## Selecting from crystals of space group P3m1 by target density

One candidate at a time, the density of 9 crystals of space group P3m1 is calculated with MACE-MPA-0 in MACE 0.3.16 until one comes to 10.43 g/cm³ within 0.30 g/cm³.

Listed below is the mean atomic mass of each candidate, known beforehand.

```
candidate   mean atomic mass (u)
CrWMo2N4                   60.47
CaZn5CdNi5                 64.40
Ta2Nb3CN4                  70.87
KYMgH6                     17.60
Nb2Si3C5                   33.01
MgZn5TeS5                  53.26
LaNdO3                     66.23
LiYTeO                     59.86
Pt5Rh2Ru7                 134.91
```

For crystals of space group P3m1, earlier data link a higher mean atomic mass to a higher density in most cases, and this steers the selection.

The search starts with CaZn5CdNi5, which gives 7.12 g/cm³.

As the value is below the target, Ta2Nb3CN4 is chosen next for its higher mean atomic mass of 70.87 u. It yields 10.63 g/cm³.

That matches the target of 10.43 g/cm³ within the tolerance, so this is the crystal looked for, found after two runs.